To find the pressure that gives GaN (zinc blende) a lattice parameter a of 4.5280 Å (within 0.0020 Å), I ran a series of LAK calculations in VASP. Runs can be set up at 0, 1.5, 3 and 4.5 GPa, but not at any setting other than these.

I started at 0 GPa, which gives 4.5509 Å.

Here it helps to recall that pressure usually shortens the lattice parameters. The value is currently too high, so the next run uses 3 GPa and gives 4.5281 Å.

That counts as a match for the target, and the search is finished after two runs.